To find a band gap of 4.105 eV, within 0.200 eV, among 11 crystals that contain magnesium, I ran PBE calculations in FLEUR for one candidate after another. The geometries used here come from an earlier relaxation with PBEsol.

The candidates and their known mean atomic masses are as follows.

```
candidate     structure  mean atomic mass (u)
MgZn2CdS4          P3m1                  49.5
Mg2ZnO3            Immm                  27.0
MgGeN2             P3m1                  31.2
Mg6SbPN2         P4/mmm                  32.7
MgZnTl2H6         Fm-3m                  50.4
MgAuSn     half-Heusler                 113.3
Mg4OF6         P4_2/nmc                  20.7
MgAl2O4          spinel                  20.3
MgO                R-3m                  20.2
Mg3Te2S            P3m1                  60.0
MgAlSe2I           P2/m                  67.2
```

Earlier results for crystals that contain magnesium show that those with a higher mean atomic mass mostly have a smaller band gap, and this is used to guide the choice of candidates.

For the first candidate, MgGeN2, the band gap comes out as 0.271 eV. Since the result is below the target, I chose a crystal with a lower mean atomic mass, namely MgO (20.2 u), which gave 4.127 eV. This crystal is accordingly the one that was being looked for, and no further candidates need to be examined.